Choosing the biaxial strain in the (001) plane that gives BaSrTiSnO6 (F-43m) a target volume per atom

We want the biaxial strain in the (001) plane that brings the volume per atom of BaSrTiSnO6 (F-43m) to 12.287 Å³, with a tolerance of 0.040 Å³. To find it, we run calculations with PET-MAD-S 1.6 in UPET 0.3.1 at several settings. Only the settings -4.5, -3, -1.5 and 0 % are open to us, so we work with these.

Our first try is at 0 %, and it comes out at 13.062 Å³.

With the result too high, we use a piece of physics: stretching a crystal usually gives it more volume. That puts the next setting at -3 %, and the calculation gives 12.538 Å³.

From the last two results, a straight line suggests about -4.4 %. So we try -4.5 %, the nearest available setting. The result is 12.291 Å³.

We are within the tolerance now, and the search stops.